The goal is the pressure that brings the change in volume per atom of ZrPtSe4 (P2/m) to −2.863 %, with a tolerance of 0.200 %. The runs use r2SCAN+D3(BJ) in VASP. For this question, the workflow performs runs at 0.5, 1, 1.5 and 2 GPa and at no intermediate setting.

Starting at 2 GPa, the calculation gives −5.020 %. Because the first run already sits at an extreme setting and its value is too low, the search can only move in one direction. The next run takes 1.5 GPa and yields −3.974 %. A straight line through the last two runs reaches the target at about 0.97 GPa. The nearest available setting is 1 GPa, which gives −2.817 %. This lies within the tolerance of the target, so the search ends here.